Which of 10 crystals of space group Pmm2 has a Debye temperature of 339.13 K, within 10.00 K? The Debye temperature is calculated for one candidate at a time, with PET-OMat-S in UPET 0.3.1.

Values of the mean nearest-neighbour distance from earlier calculations are given below for all candidates.

\begin{tabular}{lr}
\hline
candidate & mean nearest-neighbour distance (Å) \\
\hline
NiCuAuPt & 2.646 \\
MnFe2Co7Pt2 & 2.502 \\
Ta3Nb3C2N4 & 2.228 \\
TiNb3N4 & 2.194 \\
CuAgSnBi & 2.710 \\
Al4NiCu2Pt & 2.558 \\
Zr4SiGe3 & 2.774 \\
Cu4AuPd3 & 2.622 \\
Cu2AgPt & 2.665 \\
TiMoSi2 & 2.616 \\
\hline
\end{tabular}

For crystals of space group Pmm2, earlier results indicate that the Debye temperature mostly falls as the mean nearest-neighbour distance rises. Candidates were therefore chosen on this basis.

For the first candidate, Ta3Nb3C2N4, a value of 616.00 K is found.

A crystal with a larger mean nearest-neighbour distance is required, as the last value is too high. Al4NiCu2Pt, whose mean nearest-neighbour distance is 2.558 Å, yields 337.11 K.

The target 339.13 K is thereby met, so this crystal was taken as the one looked for.